The target is a density of 5.361 g/cm³ for MgZn4O5 (R3m), within 0.030 g/cm³. The setting to vary is pressure. Each run uses MACE-MPA-0+D3(BJ) in MACE. The settings at which a calculation may be performed are restricted to 0, 5, 10 and 20 GPa.

A first calculation at 0 GPa gives 5.016 g/cm³.

So far the result was too low. It is known that pressure raises the density. That pointed to 10 GPa as the next setting. The run gave 5.350 g/cm³. The target is 5.361 g/cm³, and this is within the tolerance. We stop here.